Matching a target band gap within crystals that contain sulfur

The aim is to find, among 10 crystals that contain sulfur, a crystal whose band gap is within 0.07 eV of 3.83 eV. Each candidate is calculated in turn with PBE0 in PySCF. Structural relaxation was carried out beforehand with PBE.

The mean atomic mass of each candidate is already known:

```
candidate          mean atomic mass (u)
CuAg2TeS3I (Cm)                      79
CdS (wurtzite)                       72
Si2TeS3 (C2)                         47
ZnCd2SeS2 (P3m1)                     72
ZnCdSeS (P3m1)                       72
ZnHgS2 (P6_3mc)                      83
ZnS (wurtzite)                       49
TaCu3Se2S2 (Cmm2)                    74
AgBiS2 (R-3m)                        95
Zn2SeS (P3m1)                        60
```

The choice uses the trend found earlier for crystals that contain sulfur: a higher mean atomic mass mostly comes with a smaller band gap.

We start with AgBiS2, whose band gap comes out as 1.53 eV. Since the result is too low, we turn to a lower mean atomic mass and take ZnS (49 u). It gives 3.78 eV. This result is within tolerance of the target, so this is the crystal sought.